Exercise: find the biaxial strain in the (100) plane for which the minimum direct gap of ZnH2SO5 (P-1) equals 5.431 eV to within 0.010 eV. We use r2SCAN, as implemented in VASP. Runs are possible only at the settings -3.6, -2.4, -1.2 and 0 %.

Start with a run at 0 %. This gives 5.183 eV. A first result below the target at the outermost setting leaves only one direction open. The search therefore turns to -2.4 % and finds 5.361 eV. The linear estimate is -3.3 %. Of the available settings, -3.6 % is nearest. It yields 5.426 eV. This lies within the tolerance, so we are done.